Crystals of space group Cm: screening by formation energy

Among 11 crystals of space group Cm, one with a formation energy of −1.2496 eV/atom within 0.1000 eV/atom is sought. PBEsol calculations in the unnamed plane-wave code treat one candidate at a time.

The table lists the mean nearest-neighbour distance of every candidate, taken from earlier calculations.

```
candidate,mean nearest-neighbour distance (Å)
HfTiNbVO8,1.963
Al5In3Sb4As4,2.545
ZrV3Si8,2.473
Ga3InO6,1.880
AlB5As2P4,2.012
Ta3Nb4VC6N2,2.184
Al2In3SbAs4,2.542
MgCd2CoO4,2.018
Sc2GeSnO7,1.878
In4Ni5Cu2Ag2Pd3,2.624
GePbAsP,2.573
```

In earlier results for crystals of space group Cm, those whose mean nearest-neighbour distance is larger mostly have a higher formation energy. The selection follows this rule, restricted to crystals of space group Cm. Starting with Ga3InO6, the calculated formation energy is −1.7714 eV/atom. The result falls short of the target. Next is MgCd2CoO4, whose mean nearest-neighbour distance is larger at 2.018 Å, and it gives −1.2685 eV/atom. With this result the crystal meets the target of −1.2496 eV/atom, after two runs in all.